In this exercise, the pressure is varied until the lattice parameter a of W2MoS6O3 (Cmmm) equals 9.04 Å within 0.01 Å. The values are calculated with PBEsol using Quantum ESPRESSO 7.5. Calculations are available only at the following settings: 0, 1, 2 and 3 GPa.

At 0 GPa, the initial run gives 9.11 Å. As the value found so far is too high and pressure usually shortens the lattice parameters, the search continues with 1 GPa. The result at this setting is 9.07 Å.

A linear estimate from the last two results places the target near 1.8 GPa. We therefore run at 2 GPa, the nearest setting available, and obtain 9.04 Å. This lies within the tolerance of the target, and the search ends here after three runs.